Target: a band gap of 0.46 eV, within 0.10 eV, among 10 crystals that contain aluminium. Each candidate is calculated in turn with r2SCAN+rVV10 in VASP 6.6.1. Prior to these calculations, all structures had been relaxed with rev-vdW-DF2. The mean atomic mass of each candidate is already known and is listed below.

| candidate | structure | mean atomic mass (u) |
|---|---|---|
| ScAlB2N4 | P3m1 | 18.70 |
| AlTlPN | P3m1 | 69.09 |
| YAlBN3 | P3m1 | 28.12 |
| AlInBN3 | P3m1 | 32.44 |
| AlB5N6 | Amm2 | 13.76 |
| Al2SbF | P-6m2 | 48.68 |
| AlGaSbP | R3m | 62.36 |
| Al2BN3 | Amm2 | 17.80 |
| MgAl2H8 | P-3m1 | 7.85 |
| AlBiSb2Te5 | P3m1 | 124.16 |

The choice was guided by earlier results for crystals that contain aluminium: where the mean atomic mass is higher, the band gap is mostly smaller.

For Al2SbF, taken first, the band gap is 0.00 eV.

Since the last value falls short of the target, a candidate with a lower mean atomic mass is chosen. YAlBN3 (28.12 u) gives 0.46 eV.

With this, a crystal matching the target of 0.46 eV is identified. The search ends here.